At which share of N replaced by P does YAl3N4 (Cm) have a maximum zone-centre vibration frequency of 508 cm⁻¹? A deviation of up to 40 cm⁻¹ is accepted. The search uses MACE-MPA-0 calculations run in MACE. No runs can be made at settings other than 25, 50, 75 and 100 %.

Run 1: 75 %. Result: 584 cm⁻¹. The result lies above the target. The direction of change is not yet known. A second run follows at 50 %. It gives 627 cm⁻¹.

Turning around, the next run is at 100 %. The result is 392 cm⁻¹. The search ends without a match. The target, 508 cm⁻¹, falls between the results for 75 % and 100 %. These two settings are adjacent. Neither lies within the tolerance. The best result is 584 cm⁻¹, obtained with 75 %. Interpolating linearly gives about 85 %.